Calculations with PBEsol in VASP are used to find the pressure at which NaLi2F3 (Immm) has a band gap of 7.822 eV, within 0.030 eV. Only the settings 0, 1.5, 3, 4.5 and 6 GPa are available for runs.

The first run, at 3 GPa, gives 7.770 eV. This is too low, and one run does not show which way to go, so a second run is made at 4.5 GPa. It gives 7.905 eV. The search ends without a setting being found. The results for 3 GPa and 4.5 GPa, which are neighbours among the available settings, enclose 7.822 eV, yet both lie outside the tolerance. 3 GPa comes closest, at 7.770 eV. By linear interpolation, 7.822 eV would be reached at about 3.6 GPa.